We look for the share of Ga replaced by Al that brings the electron affinity of Ga3Se2S (single layer) to 4.03 eV, allowing a deviation of 0.01 eV. Each run uses LDA in CP2K 2026.2. We are restricted to runs at 0, 33.3, 66.7 and 100 %.

Starting at 66.7 %, we obtain 3.89 eV. The first result falls short of the target. A second point is needed to see the direction, so we calculate at 33.3 % and get 3.79 eV. That step was in the wrong direction. On the other side, at 100 %, the result is 4.03 eV. No more runs are needed, since this result is within the tolerance of the target.